Among 10 crystals of space group P-43m, a crystal with an effective electron mass of 0.230 mₑ, within 0.010 mₑ, was sought. Candidates were calculated one after another using PBEsol in FLEUR. Values of band gap for each candidate, taken from earlier calculations, were as follows.

| candidate | band gap (eV) |
|---|---|
| Sc3AlN4 | 2.4 |
| SiGe3C4 | 1.6 |
| AlIn3P4 | 1.2 |
| Hf4CoIr3Sb4 | 1.2 |
| MgZn3O4 | 1.3 |
| GaB3P4 | 0.3 |
| Al4Sb3P | 0.8 |
| Na2Cd3Te4 | 0.9 |
| Na7LiO4 | 2.1 |
| ZrSn3C4 | 1.7 |

For crystals of space group P-43m, earlier results indicated that effective electron mass mostly rose with band gap, with a larger band gap giving a larger effective electron mass. Candidates were chosen accordingly.

1. Starting with Hf4CoIr3Sb4, the result was 1.791 mₑ.
2. The result was above the target, so the next candidate had a smaller band gap. This was GaB3P4 (0.3 eV), which gave 0.228 mₑ.

This crystal was within the tolerance of the target, and the search ended after two runs.